### The lattice parameter c of CdZnS2 (P3m1) as a function of share of S replaced by I

The question is at which share of S replaced by I the lattice parameter c of CdZnS2 (P3m1) reaches 6.874 Å, within 0.020 Å. Calculations with PET-MAD-S 1.6 in UPET answer it. Calculations are available only at 0, 5.56, 12.5 and 25 %, so the answer must be chosen from these settings.

At 12.5 %, the starting point, the result is 6.640 Å.
The value is below the target. As a single point gives no direction, the next run is at 25 %, which yields 6.880 Å.
With this result inside the tolerance, the search stops.
An interpolation between runs gives about 24.69 % as the setting for exactly 6.874 Å.